Among 14 crystals that contain aluminium, a crystal is sought with a bulk modulus of 135.36 GPa, within a tolerance of 5.00 GPa. The bulk modulus of each candidate is calculated in turn with SevenNet-l3i5, using SevenNet.

For each candidate, the mean nearest-neighbour distance has been determined in earlier calculations. These values are collected below.

| candidate | structure | mean nearest-neighbour distance (Å) |
|---|---|---|
| ZrAl2PbO6 | P-3m1 | 1.9460 |
| Al5In2Sb7 | I-4m2 | 2.7273 |
| V3Al3N8 | Pm | 1.8224 |
| Al3GaO6 | R-3 | 1.8784 |
| LiAlNi4Se8 | F-43m | 2.4305 |
| YAlO3 | cubic perovskite | 2.0135 |
| LaAlNiSb | Pmn2_1 | 2.6857 |
| AlGaIn6N8 | Cm | 2.0394 |
| Al2NiRu | P4/mmm | 2.5647 |
| ScAl2Ga2N5 | R3m | 1.9502 |
| ScAlGaInS6 | R3 | 2.4573 |
| Zn2AlInO5 | P6_3/mmc | 1.9734 |
| Mg5ZnAl2 | Amm2 | 2.9673 |
| AlGaAg2O4 | P-3m1 | 2.0179 |

Previous results for crystals that contain aluminium indicate that the bulk modulus is mostly lower where the mean nearest-neighbour distance is larger. This relation informs the selection.

The first candidate is ScAlGaInS6, for which the bulk modulus comes out as 83.26 GPa. The result lies below the target. A candidate with a smaller mean nearest-neighbour distance is therefore selected, namely AlGaIn6N8, at 2.0394 Å, and its calculation yields 138.82 GPa. Accordingly, this is the crystal that was looked for, and no further candidates need be examined.